HfN (rock salt): setting the mean nearest-neighbour distance by biaxial strain in the (110) plane

Goal: find the biaxial strain in the (110) plane at which HfN (rock salt) has a mean nearest-neighbour distance of 2.168 Å within 0.004 Å, using PET-OMAD-S calculations in UPET 0.3.1. Sampling is restricted to -3.6, -2.4, -1.2 and 0 %, with nothing in between.

At 0 %, the first run gives 2.249 Å. So far the result is too high. Because stretching a crystal usually moves its atoms apart, the search turns to -2.4 %. The run there gives 2.195 Å.

Following a straight line through the last two runs leads to about -3.6 %. At -3.6 %, nearest to that, the result is 2.168 Å. The target of 2.168 Å is met within the tolerance, and the search is complete after three runs.